## Screening crystals that contain aluminium for a target minimum direct gap

The search covers 12 crystals that contain aluminium, with the goal of a minimum direct gap of 5.9 eV within 0.1 eV. One candidate at a time is calculated with r2SCAN, run in VASP.

Previous calculations supply the volume per atom of all candidates, as shown in the table below.

\begin{tabular}{lrr}
\hline
candidate & structure & volume per atom (Å³) \\
\hline
Y3Al4N7 & C2/m & 11.411 \\
BaZrAl2O6 & P4/mmm & 10.463 \\
Al2GaInSb4 & R3m & 30.747 \\
Al2GaInN4 & P-4m2 & 11.832 \\
LaAlO3 & Imma & 10.878 \\
AlAu2BiO4 & P-3m1 & 13.975 \\
Al8Sb4As3P & C2 & 25.635 \\
InAlN2 & P-6m2 & 12.615 \\
Al6As3P2N & P3m1 & 19.821 \\
Sr2NbAlO6 & Fm-3m & 11.815 \\
Na2AlBSe4 & I-4 & 22.881 \\
Li5AlO4 & Pmmn & 9.144 \\
\hline
\end{tabular}

In earlier results for crystals that contain aluminium, candidates with a larger volume per atom have mostly had a smaller minimum direct gap. This is used here to narrow the choice.

The search starts with Y3Al4N7. Its calculated minimum direct gap is 2.2 eV. As the result falls short of the target, we turn to a crystal with a smaller volume per atom, namely Li5AlO4 (9.144 Å³), which yields 5.9 eV. Its result matches the target of 5.9 eV within the tolerance, so the search stops after two runs with this crystal.